At which pressure does the density of Ti2NiMo3 (Cm) hit 8.30 g/cm³, within 0.01 g/cm³? We find out by running MACE-MPA-0 calculations in MACE. The settings available for runs are 0, 1.5, 3 and 6 GPa, and only those.

Starting point: 0 GPa, which gives 8.02 g/cm³.
So far the result is too low. We know that pressure raises the density, so that points to 1.5 GPa as the next setting. It gives 8.10 g/cm³.
From the last two runs, a linear estimate lands at about 5.3 GPa. The closest setting we can use is 6 GPa. Result: 8.30 g/cm³.
Good enough: it is inside the tolerance band around 8.30 g/cm³, so no further runs are needed.